# Ni2Ir2SiGe3 (Pm): choice of biaxial strain in the (010) plane for a target volume per atom

At what biaxial strain in the (010) plane does the volume per atom of Ni2Ir2SiGe3 (Pm) reach 14.64 Å³, within 0.02 Å³? Calculations with r2SCAN in VASP 6.6.1 answer this. The settings that can be computed are -1.5, 0, +1.5 and +3 %.

The first run, at -1.5 %, gives 14.18 Å³.
A value that is too low calls for a change of setting. It is known that stretching a crystal usually gives it more volume. This points to 0 %. With 0 %, the value is 14.36 Å³.
A straight line through the last two runs reaches the target at about +2.3 %. The nearest available setting is +3 %. It gives 14.63 Å³.
This lies close enough to the target of 14.64 Å³. The search stops after three runs.